# Finding a crystal with a set band gap among crystals that contain gallium

The question is which of 12 crystals that contain gallium has a band gap of 0.9 eV, within 0.1 eV. The band gap is calculated with HSE06@PBE in GPAW 26.7.0, one candidate at a time. Before these calculations, all structures were relaxed with r2SCAN.

Known mean atomic masses of the candidates:

| candidate | structure | mean atomic mass (u) |
|---|---|---|
| AlGaIn6N8 | P3m1 | 56.1 |
| Al3GaSbAs2P | Pm | 56.7 |
| AlGaSe3 | C2/m | 66.7 |
| AlGaIn6Te8 | Amm2 | 112.9 |
| Ga2HgS4 | I-42m | 66.9 |
| GaBAs2 | P-4m2 | 57.6 |
| Ga4InAs5 | I-4 | 76.8 |
| AlGa2As3 | Cc | 65.2 |
| Ga2SbP | Pmm2 | 73.0 |
| AlGa3SbAs3 | Cm | 72.8 |
| GaAl3N4 | P3m1 | 25.8 |
| Ga2S3 | C2/m | 47.1 |

Earlier results for crystals that contain gallium show a trend. Those with a higher mean atomic mass mostly have a smaller band gap. This guides the choice of candidates.

The first calculation is for Ga2S3. The result is 1.5 eV.

The last result is too high. A crystal with a higher mean atomic mass is next. This is GaBAs2, with a mean atomic mass of 57.6 u. It gives 1.1 eV.

A straight line through the last two results puts the target at a mean atomic mass of about 62.9 u. Among those left, AlGa2As3 comes nearest, at 65.2 u. It gives 1.7 eV.

The rule of thumb fails for AlGa2As3. Its result lies further from the target. Other factors besides the mean atomic mass matter. Since the value is too high, Ga2SbP follows. Its mean atomic mass of 73.0 u is higher. The calculation gives 0.8 eV.

The tolerance is met. This crystal is the result of the search.